### Bromine-doped crystals that contain sulfur: screening by substitution energy

Which of 11 bromine-doped crystals that contain sulfur has a substitution energy of 0.723 eV, within 0.080 eV? To answer this, the substitution energy is computed for each candidate in turn, with r2SCAN in the unnamed code.

The table below lists the change in volume per atom of each candidate as obtained in earlier calculations.

| candidate | crystal structure | defect | change in volume (%) |
|---|---|---|---|
| Cd4Te3S | Pmm2 | Br-doped, cell of 32 atoms | 2.60 |
| Cu2AgPS4 | Pmn2_1 | Br-doped, cell of 32 atoms | 2.85 |
| Hg2SeS | P3m1 | Br-doped, cell of 32 atoms | 2.64 |
| Pb4TeSeS2 | R3m | Br-doped, cell of 32 atoms | 1.14 |
| Ag2HgSnSe2S2 | C2 | Br-doped, cell of 32 atoms | 2.03 |
| Zn3CdTe2SeS | Cm | Br-doped, cell of 32 atoms | 3.12 |
| GeSnSeS3 | P1 | Br-doped, cell of 36 atoms | 2.20 |
| In2S3 | R-3c | Br-doped, cell of 30 atoms | 3.09 |
| Zn2SeS | Pmn2_1 | Br-doped, cell of 32 atoms | 3.49 |
| ZnS | P6_3mc | Br-doped, cell of 32 atoms | 2.93 |
| CuInS2 | P-4m2 | Br-doped, cell of 32 atoms | 2.98 |

In selecting candidates, use was made of the observation that bromine-doped crystals that contain sulfur with a larger change in volume per atom mostly have a higher substitution energy, according to earlier results.

The first calculation, for Br-doped Zn2SeS, yields a substitution energy of 2.229 eV. To lower the result, a candidate with a smaller change in volume per atom is selected: Br-doped Cd4Te3S (2.60 %), giving 0.762 eV. As the result lies within the tolerance, the search ended with this crystal.